# Which of the films that contain zirconium has the wanted surface energy

Problem: find a crystal among 8 films that contain zirconium with a surface energy of 1.10 J/m², within 0.04 J/m². Method: calculate the surface energy with PBE in SIESTA 5.4.2, candidate by candidate.

Earlier calculations give the mean nearest-neighbour distance of each candidate, as listed in the table below.

| candidate | crystal structure | film | mean nearest-neighbour distance (Å) |
|---|---|---|---|
| ZrHf(10-10) | R-3m | 4.5 Å | 2.9771 |
| ZrN(10-10) | NiAs type | 11.0 Å | 2.2585 |
| Sr2ZrHfO6(001) | P2_1/c | 8.8 Å | 2.1231 |
| ZrTiO4(100) | Pmma | 3.9 Å | 1.9080 |
| ZrO2(101) | P4_2/nmc | 8.8 Å | 2.0676 |
| Zr2TiN3(001) | I4/mmm | 6.8 Å | 2.1837 |
| MgZrSb2(11-20) | R-3m | 6.0 Å | 2.9082 |
| ZrHfN2(110) | P4/mmm | 6.9 Å | 2.2254 |

Earlier results for films that contain zirconium show that those with a larger mean nearest-neighbour distance mostly have a higher surface energy. This guides the choice.

1. The search starts with Zr2TiN3(001), which gives 1.21 J/m².
2. The value exceeds the target, which points to a crystal with a smaller mean nearest-neighbour distance. Sr2ZrHfO6(001) has 2.1231 Å, and its calculation gives 1.27 J/m².
3. The result for Sr2ZrHfO6(001) moved away from the target, against the rule of thumb, so the mean nearest-neighbour distance is not all that counts. The search continues. Since the value is too high, we choose ZrO2(101), whose mean nearest-neighbour distance is smaller, at 2.0676 Å. Its result is 1.13 J/m².

Its value matches the target of 1.10 J/m² within the tolerance, and the search stops after three runs.